The goal was to identify which of 10 crystals that contain aluminium has a minimum direct gap of 3.40 eV to within 0.10 eV. For this purpose, the minimum direct gap was calculated with optB88-vdW in SIESTA, one candidate after another. The table below lists the formation energy of each candidate, as known from earlier calculations.

| candidate | formation energy (eV/atom) |
|---|---|
| NaLiAl2O4 (C222_1) | -2.91 |
| AlGaIn4N6 (P3m1) | -0.44 |
| Al2InN3 (P-3m1) | -0.94 |
| NaLiAl2S4 (C222_1) | -1.47 |
| LiAlO2 (P3m1) | -2.81 |
| Al5As3P2 (R3m) | -0.68 |
| Al4PN3 (Cm) | -1.25 |
| Al6AsP5 (Cm) | -0.73 |
| LiAlO2 (P4_12_12) | -2.99 |
| AlB2N3 (Fmm2) | -1.39 |

Earlier results for crystals that contain aluminium show that those with a higher formation energy mostly have a smaller minimum direct gap, and this trend guided the choice among the candidates.

For the first candidate, Al4PN3, we obtain a minimum direct gap of 0.48 eV. This is below the target, so we turned to a crystal with a lower formation energy, namely LiAlO2 (P4_12_12) (-2.99 eV/atom), which gives 4.62 eV. As the value lies above the target, the search continued with NaLiAl2S4, which has a higher formation energy of -1.47 eV/atom and gives 3.43 eV. This crystal is therefore the one sought, and the search ended after three runs.